Using PBEsol in VASP 6.6.1, we look for the pressure at which the band gap of MgZnSe2 (R3m) equals 1.56 eV to within 0.02 eV. For this question the available settings are 0, 1.5, 3, 4.5 and 6 GPa. Intermediate values cannot be run.

At 1.5 GPa, the first calculation gives 1.66 eV. The result lies above the target, but a single run says nothing about the direction. A second run at 4.5 GPa gives 1.82 eV. A linear estimate from the last two runs puts the target near -0.4 GPa. We run at 0 GPa, the closest setting available, and get 1.56 eV. This meets the target of 1.56 eV within the tolerance, so no further runs are needed.